Task: find which of 8 films that contain yttrium has a band gap of 4.0 eV, within 0.1 eV. The band gap is calculated for one candidate at a time, with PBEsol in VASP.

Earlier runs already give the mean nearest-neighbour distance for all candidates. See the table.

| candidate | crystal structure | film | mean nearest-neighbour distance (Å) |
|---|---|---|---|
| YRh2Si2(100) | I4/mmm | 6.0 Å | 2.48 |
| Y2ScAlO6(11-20) | P-6m2 | 7.0 Å | 1.96 |
| YNi(010) | Pnma | 8.2 Å | 2.55 |
| YNbO4(010) | C2/c | 5.5 Å | 1.90 |
| Y2AlNi2(100) | Immm | 8.3 Å | 2.56 |
| YN(110) | rock salt | 5.1 Å | 2.35 |
| YAuO2(10-10) | P6_3/mmc | 9.2 Å | 2.05 |
| NaYS2(11-20) | R-3m | 5.9 Å | 2.67 |

In earlier results for films that contain yttrium, mean nearest-neighbour distance and band gap mostly move in opposite directions. A larger mean nearest-neighbour distance points to a smaller band gap. The next candidate is picked on that basis.

The first run is on NaYS2(11-20). It gives 1.6 eV.

Too low, so we look for a smaller mean nearest-neighbour distance. YN(110) has 2.35 Å. It gives 0.0 eV.

For YN(110) the result moved away from the target. The mean nearest-neighbour distance is a rough guide only. We continue. As the result was too low, YNbO4(010) followed, with a smaller mean nearest-neighbour distance of 1.90 Å. It gave 4.0 eV.

This crystal fits the target 4.0 eV. The search ends here, after three runs.